Targeting a given surface energy within films with (11-20) faces

Which of 15 films with (11-20) faces reaches a surface energy of 1.50 J/m², to within 0.07 J/m²? Candidates are calculated in turn with PBE in VASP 6.6.1. For each candidate, the mean nearest-neighbour distance is known from earlier calculations and appears in the following table.

```
candidate          crystal structure   film  mean nearest-neighbour distance (Å)
In5AsP4(11-20)                   R3m  6.4 Å                                2.571
TiSiC2(11-20)                 P6_3mc  8.1 Å                                1.889
MnNiTeSe(11-20)                 P3m1  5.8 Å                                2.437
Si3SnC4(11-20)                   R3m  6.4 Å                                1.860
CoAg(11-20)                     R-3m  9.5 Å                                2.526
ZnBeSe2(11-20)                  P3m1  7.7 Å                                2.256
DyGa2(11-20)                  P6/mmm  4.3 Å                                2.745
Al3Ga2AsP4(11-20)                R3m  5.9 Å                                2.369
ScAlN2(11-20)                   P3m1  6.7 Å                                1.898
FeNiPt(11-20)                   P3m1  5.3 Å                                2.450
Cd2AsCl(11-20)                  P3m1  4.5 Å                                2.563
ScGaN2(11-20)                   P3m1  8.5 Å                                1.963
GaCuO2(11-20)               P6_3/mmc  7.6 Å                                1.880
HfSiC2(11-20)                    R3m  9.9 Å                                1.937
ZnHg2SeS2(11-20)                P3m1  8.3 Å                                2.451
```

Within films with (11-20) faces, those with a larger mean nearest-neighbour distance have mostly shown a lower surface energy in earlier results, and the selection follows this rule.

TiSiC2(11-20) comes first and gives 1.94 J/m².

The next candidate, ScGaN2(11-20), has a larger mean nearest-neighbour distance of 1.963 Å, chosen because the last result was too high. Its result is 1.29 J/m².

From a linear estimate, the target should correspond to a mean nearest-neighbour distance of about 1.939 Å. Next is HfSiC2(11-20), whose mean nearest-neighbour distance of 1.937 Å is nearest to that, giving 1.36 J/m².

A value that is too low calls for a smaller mean nearest-neighbour distance, so ScAlN2(11-20), whose mean nearest-neighbour distance is 1.898 Å, is calculated next, giving 1.40 J/m².

The results so far, read with the rule that directed the search, narrow the mean nearest-neighbour distance of the wanted crystal to the range from 1.889 Å to 1.898 Å. No candidate not yet computed falls within it, so the search ends here after four runs. The best approach to the target of 1.50 J/m² was 1.40 J/m², obtained for ScAlN2(11-20).